Which of 13 crystals that contain titanium has an elastic constant C33 of 490.2 GPa, within 10.0 GPa? The elastic constant C33 is determined for one candidate at a time with UPET 0.3.1 using PET-OMAD-S.

Previous calculations have established the formation energy for each candidate, and the table that follows gathers these results.

```
candidate   structure  formation energy (eV/atom)
TiCuRuW          P4mm                     -0.0837
Ti6AlInC2      P4/mmm                     -0.6401
Ti2WCN2          P3m1                     -1.1665
ZrHfTiN3        P-6m2                     -1.8677
Ti6Ga2B         P-62m                     -0.4658
Mg2TiGeSe6         R3                     -0.8016
Hf2TiC2N         P3m1                     -1.3277
TiWCN             R3m                     -0.8195
ZrTiCN         P4/mmm                     -1.4435
Ti2TaAl5       P4/mmm                     -0.3411
Ti3GaC2      P6_3/mmc                     -0.8914
TiAlN           I-4m2                     -0.9278
TiMoSiGe        P-6m2                     -0.3692
```

Among crystals that contain titanium, earlier results indicate that a higher formation energy mostly goes together with a lower elastic constant C33, which served as a guide in selecting the next candidate.

Calculated first, Mg2TiGeSe6 has an elastic constant C33 of 81.8 GPa. Since the target is undershot, the next candidate is ZrHfTiN3, whose formation energy is lower at -1.8677 eV/atom, and it returns 496.6 GPa. This crystal is therefore the one that was sought, and the search ended there.